# Screening crystals of four elements for a target minimum direct gap

This search looked for a crystal among 14 crystals of four elements whose minimum direct gap was 3.7 eV to within 0.1 eV. Each candidate was calculated separately with PBE in GPAW 26.7.0.

For each candidate, volume per atom was available from earlier calculations and is shown here.

\begin{tabular}{lr}
\hline
candidate & volume per atom (Å³) \\
\hline
ScPb2BiO6 (Imm2) & 15.08 \\
ZrTiSi2O8 (P1) & 21.86 \\
AlGaSbAs (R3m) & 26.71 \\
K2ZrZnS4 (F-43m) & 38.43 \\
Ba2LaTaO6 (C2/m) & 16.56 \\
Cs2SnPbI6 (P4/m) & 49.87 \\
Cs2LiSbBr6 (Amm2) & 37.95 \\
MgHfAl2O6 (R32) & 9.70 \\
Al4Sb2AsP (P3m1) & 25.96 \\
NaLiSiH6 (F-43m) & 9.71 \\
BaLaInO4 (I4mm) & 16.39 \\
Na2LiSbI6 (P4/m) & 39.94 \\
TaAlGe2O6 (P4/mmm) & 11.78 \\
ZnCdSi2O6 (R3) & 10.67 \\
\hline
\end{tabular}

Among crystals of four elements, a larger volume per atom had mostly gone with a smaller minimum direct gap in earlier results, and the choice was guided by this.

For the first candidate, ScPb2BiO6, the calculated minimum direct gap was 1.6 eV.

The value was too low. The search moved to a smaller volume per atom with MgHfAl2O6 (9.70 Å³), which gave 3.7 eV.

With a result within the tolerance around the target of 3.7 eV, this crystal was taken as the match after two runs.